Question: which of 12 crystals that contain lithium reaches an effective hole mass of 0.61 mₑ, to within 0.10 mₑ? Candidates are run one after another with r2SCAN in VASP 6.6.1. These calculations start from structures that were relaxed with PBEsol beforehand. Here is the minimum direct gap for each candidate, taken from earlier calculations.

```
candidate	minimum direct gap (eV)
LiNbO2 (P6_3/mmc)	1.82
Li3SbO4 (I4/mmm)	2.87
LiAl4Ag3O8 (C2)	1.88
Na3LiAl4O8 (C2)	4.56
Li5AgSO2 (P4/mmm)	2.91
NaLiNb2O6 (R3)	3.58
Li4Ti2SiGeO10 (P-4m2)	4.27
Li5AgCl6 (P-3m1)	4.15
LiInTe2 (P3m1)	0.36
Rb2LiBiCl6 (P4/mmm)	1.88
Li5BiO (F-43m)	0.66
Li8TiO6 (R-3)	3.99
```

Since earlier results for crystals that contain lithium show a larger minimum direct gap mostly going with a larger effective hole mass, the search follows that pattern when choosing candidates.

A first calculation for LiAl4Ag3O8 gives an effective hole mass of 4.31 mₑ. The result is above the target, so the next candidate should have a smaller minimum direct gap. LiInTe2, with 0.36 eV, comes out at 0.45 mₑ. From the last two results, a straight line suggests a minimum direct gap of roughly 0.42 eV. We try Li5BiO (0.66 eV), the nearest remaining, and get 0.20 mₑ. That went the wrong way: Li5BiO is further from the target, which shows that the minimum direct gap doesn't decide everything. We carry on. Since that is too low, we pick LiNbO2, whose minimum direct gap is larger at 1.82 eV. Its result is 0.63 mₑ. This crystal is the one we were after, and the search ends.